Our goal is to find, among 14 crystals that contain titanium, a crystal with a maximum zone-centre phonon frequency without LO shift of 359 cm⁻¹, to within 20 cm⁻¹. The maximum zone-centre phonon frequency without LO shift is calculated with PET-OMat-S in UPET, one candidate at a time.

Here is the mean nearest-neighbour distance for each candidate, known from earlier calculations:

```
candidate          mean nearest-neighbour distance (Å)
TiAl2Pt (P4/mmm)                                  2.70
TiAl4Co (R-3m)                                    2.50
Ti2TaRuO8 (Pmmm)                                  1.98
BaTiFe2O6 (R3)                                    2.04
Ti4Co3Ni (Im-3m)                                  2.58
CaTi2S4 (Imma)                                    2.42
TiTaCo2Ru2 (Imm2)                                 2.57
HfTiCuSb3 (Pmm2)                                  2.84
TiW4 (C2/m)                                       2.73
Ti2V2SiGe (P4mm)                                  2.57
Hf2Ti2VN5 (I4mm)                                  2.12
Ti3Co3Si2Ge (P-6)                                 2.43
TiTaN (Cmmm)                                      2.09
TiC (WC type)                                     2.21
```

To choose the next candidate, we lean on earlier results for crystals that contain titanium, which show that those with a larger mean nearest-neighbour distance mostly have a lower maximum zone-centre phonon frequency without LO shift. The first candidate is TiAl2Pt, which gives 305 cm⁻¹. With the value below the target, Ti4Co3Ni is tried next for its smaller mean nearest-neighbour distance of 2.58 Å. The result is 277 cm⁻¹. Ti4Co3Ni doesn't follow the rule of thumb, since its result lies further from the target. So there is more to it than the mean nearest-neighbour distance. As the result falls short of the target, Ti3Co3Si2Ge, with a smaller mean nearest-neighbour distance of 2.43 Å, is calculated next and gives 408 cm⁻¹. A straight line through the two latest results crosses the target at a mean nearest-neighbour distance of about 2.49 Å. So we pick TiAl4Co, with 2.50 Å, and get 355 cm⁻¹. That matches the target of 359 cm⁻¹, and we can stop after four runs.